Using r2SCAN in VASP, we look for the pressure at which the reflectance at 589 nm of Kr (fcc) equals 4.4 % to within 0.2 %. We took the structures as relaxed with HSE06+D3 and did not relax them again. Keep in mind that calculations can be run only at 0, 2, 4, 6 and 8 GPa, so the answer has to be one of these settings.

Our starting point is 0 GPa, which gives 2.5 %.

Since the first run, at the very edge of the range, fell short of the target, the search could only move one way. The run at 2 GPa followed and returned 4.3 %.

With this result inside the tolerance, the search is complete. It took two runs in total.